The aim here is to find the share of Te replaced by Se at which AgTe3 (Im-3m) has a maximum zone-centre vibration frequency of 152.3 cm⁻¹, give or take 2.0 cm⁻¹, using calculations with revPBE+D3(BJ) in CP2K. Any answer has to come from a short list, since runs are available at 0, 33.3, 66.7 and 100 % and nowhere in between.

The opening run is made at 0 % and returns 145.7 cm⁻¹. The search began at an extreme setting, and the result came out too low. That leaves settings on one side only. Trying 33.3 % next gives 151.6 cm⁻¹. That is within the tolerance, so the search stops here.